**Target density among crystals of space group P4/mmm**

Which of 12 crystals of space group P4/mmm has a density of 5.3 g/cm³, within 0.2 g/cm³? The density is calculated with PBE in VASP 6.6.1, one candidate at a time. Each candidate is listed below with its mean atomic mass, which is already known.

| candidate | mean atomic mass (u) |
|---|---|
| NaTaSe2 | 90 |
| Cd3F | 89 |
| HgH2 | 68 |
| Na4TeC | 39 |
| Al3GaIr | 69 |
| Al3C4 | 18 |
| SnTe5 | 126 |
| GeSb2Te4 | 118 |
| Sc3Ir4P | 117 |
| ScZr4O | 71 |
| Na3Rh | 43 |
| Sc2GaS | 48 |

In earlier results for crystals of space group P4/mmm, the density is mostly higher when the mean atomic mass is higher. This relation is used to select the next candidate. Candidate 1 is Na3Rh, and the result is 3.2 g/cm³. With the result too low, the search turns to a higher mean atomic mass. Al3GaIr, with 69 u, gives 5.2 g/cm³. The result agrees with the target of 5.3 g/cm³ within the tolerance. The search ends with this crystal.